I wanted to find the pressure at which the lattice parameter a of SiSnPb2Sb4 (I-4) reaches 8.2401 Å, within 0.0100 Å, using HSE06 calculations in VASP. Only the settings 0, 1.5, 3 and 4.5 GPa are open to me for calculations.

I began with a run at 0 GPa, which gave 8.3696 Å.

The value so far is too high. Since pressure usually shortens the lattice parameters, I moved to 3 GPa, which gave 8.2396 Å.

The result lies within the tolerance of the target, so no further runs are needed.